### Selection by elastic constant C11 among crystals that contain lead

Among 15 crystals that contain lead, one with an elastic constant C11 of 342.14 GPa, within 10.00 GPa, is sought. Candidates are calculated one at a time with PET-OMat-S in UPET. For each candidate, the volume per atom from earlier calculations is as follows.

| candidate | volume per atom (Å³) |
|---|---|
| PbC3 (P-4m2) | 12.09 |
| MgPbSeS (P3m1) | 31.39 |
| Si3PbC4 (P3m1) | 12.33 |
| SrFe2PbO6 (P4/mmm) | 12.03 |
| ZnNi2Pb (Heusler) | 14.85 |
| Ge2SnPb (P3m1) | 31.72 |
| HfGe5Pb4 (I-4) | 32.60 |
| PbSe (rock salt) | 30.04 |
| LiSnPb2 (Heusler) | 27.66 |
| Pb7Se3S4 (R-3m) | 28.30 |
| CaMnPb (P4/nmm) | 26.23 |
| ThIrPb (P-62m) | 23.92 |
| SnPb (rock salt) | 31.69 |
| NiRhPb4 (I422) | 22.59 |
| Pb2SeS (P3m1) | 35.24 |

Among crystals that contain lead, those with a larger volume per atom have mostly had a lower elastic constant C11 in earlier results, and the choice of candidates follows this.

Starting with SnPb gives 87.16 GPa.

Too low, hence a smaller volume per atom. Si3PbC4, at 12.33 Å³, gives 338.32 GPa.

The value falls inside the tolerance, so the search stops with this crystal.